We are looking for a crystal with a band gap of 1.60 eV, within 0.07 eV, among 10 crystals of space group R-3m. The band gap of each candidate is calculated with PBEsol+SOC in GPAW, one by one. The atomic positions and cell shapes come from an earlier relaxation with r2SCAN. The table below gives the mean atomic mass, which is known for all candidates:

```
candidate,mean atomic mass (u)
KScS2,37.04
BaTiF6,37.40
ScInS2,55.97
NaScS2,33.02
TaMo,138.45
Al,26.98
HfZn3Ga3,83.40
Ga,69.72
B,10.81
TiSn3S8,55.04
```

The choice is guided by a pattern seen earlier in crystals of space group R-3m. Those whose mean atomic mass is higher mostly have a smaller band gap.

1. We start with HfZn3Ga3, which comes out at 0.00 eV.
2. Since the value falls short, we look for a lower mean atomic mass and choose KScS2, with 37.04 u. Its result is 1.65 eV.

With this result, the search is over: this is the crystal we wanted, found after two runs.